Search over biaxial strain in the (001) plane for InAlSb2 (P-4m2). Target density: 5.147 g/cm³ within 0.006 g/cm³. Each run is a PBEsol calculation in GPAW. Calculations can be done for -2.25, -1.5, -0.75 and 0 % and for no other settings.

Starting point: -2.25 %. Result: 5.188 g/cm³. The value so far is too high. It is known that stretching a crystal usually lowers its density. So the next setting is -1.5 %. It gives 5.149 g/cm³. This is close enough. The search is complete after two runs.